### Finding a crystal with a wanted ionisation energy among films with (100) faces

Among 11 films with (100) faces, which has an ionisation energy of 5.894 eV? We accept a deviation of 0.100 eV. The ionisation energy comes from PBE calculations in GPAW, one candidate at a time.

The mean nearest-neighbour distance of every candidate is known from earlier calculations. The table lists them.

```json
[
  {"candidate": "SiO2(100)", "crystal structure": "Pna2_1", "film": "10.3 Å", "mean nearest-neighbour distance (Å)": 1.60},
  {"candidate": "TeO3(100)", "crystal structure": "Pnma", "film": "7.9 Å", "mean nearest-neighbour distance (Å)": 1.89},
  {"candidate": "GeSe2(100)", "crystal structure": "Fdd2", "film": "9.8 Å", "mean nearest-neighbour distance (Å)": 2.37},
  {"candidate": "NaBiS2(100)", "crystal structure": "Fdd2", "film": "6.1 Å", "mean nearest-neighbour distance (Å)": 2.65},
  {"candidate": "Ga5Sb2As3(100)", "crystal structure": "C2", "film": "18.8 Å", "mean nearest-neighbour distance (Å)": 2.55},
  {"candidate": "Sr2TiSnO6(100)", "crystal structure": "I4/m", "film": "11.3 Å", "mean nearest-neighbour distance (Å)": 2.06},
  {"candidate": "AlGa2As3(100)", "crystal structure": "I-4m2", "film": "6.1 Å", "mean nearest-neighbour distance (Å)": 2.48},
  {"candidate": "In2AsN(100)", "crystal structure": "Pmn2_1", "film": "3.9 Å", "mean nearest-neighbour distance (Å)": 2.20},
  {"candidate": "NaAuO2(100)", "crystal structure": "C2/m", "film": "11.9 Å", "mean nearest-neighbour distance (Å)": 2.15},
  {"candidate": "CsLiBr2(100)", "crystal structure": "P4/nmm", "film": "15.7 Å", "mean nearest-neighbour distance (Å)": 2.82},
  {"candidate": "TiO2(100)", "crystal structure": "rutile", "film": "9.3 Å", "mean nearest-neighbour distance (Å)": 1.86}
]
```

A guide for films with (100) faces: when the mean nearest-neighbour distance is larger, the ionisation energy is mostly lower. Earlier results show this.

Starting with SiO2(100), we obtain 6.979 eV.

Since the value is too high, the next candidate has a larger mean nearest-neighbour distance. That is TeO3(100), with 1.89 Å. Its result is 8.889 eV.

With TeO3(100), the value moved away from the target. So the mean nearest-neighbour distance does not settle the result by itself. We keep searching. Since the value is too high, the next candidate has a larger mean nearest-neighbour distance. That is CsLiBr2(100), with 2.82 Å. Its result is 5.947 eV.

This is the crystal we looked for.